Selecting from crystals with the spinel structure that contain oxygen by shear modulus

The task is to find a crystal with a shear modulus of 74.4 GPa, within 2.0 GPa, among 8 crystals with the spinel structure that contain oxygen. The shear modulus of each candidate is computed separately with MACE-MPA-0 in MACE 0.3.16. The mean nearest-neighbour distance of each candidate is known from earlier calculations and is listed below.

| candidate | mean nearest-neighbour distance (Å) |
|---|---|
| Ga2CuO4 | 2.0015 |
| Mg2ZrO4 | 2.0343 |
| MgCo2O4 | 1.9556 |
| TiNi2O4 | 1.9242 |
| MgAl2O4 | 1.9386 |
| Mg2SiO4 | 1.8012 |
| MgGa2O4 | 1.9995 |
| In2CuO4 | 2.0984 |

In earlier results for crystals with the spinel structure that contain oxygen, crystals with a larger mean nearest-neighbour distance mostly have a lower shear modulus. This rule, which applies to crystals with the spinel structure that contain oxygen, directs the search.

A first calculation, for Mg2ZrO4, yields a shear modulus of 53.0 GPa.

This is too low, so a crystal with a smaller mean nearest-neighbour distance is tried next: MgAl2O4, whose mean nearest-neighbour distance is 1.9386 Å. It gives 99.2 GPa.

The line through the two most recent results reaches the target near a mean nearest-neighbour distance of 1.9900 Å. We take MgGa2O4 (1.9995 Å) and obtain 72.9 GPa.

The condition is satisfied, and the search is complete after three runs.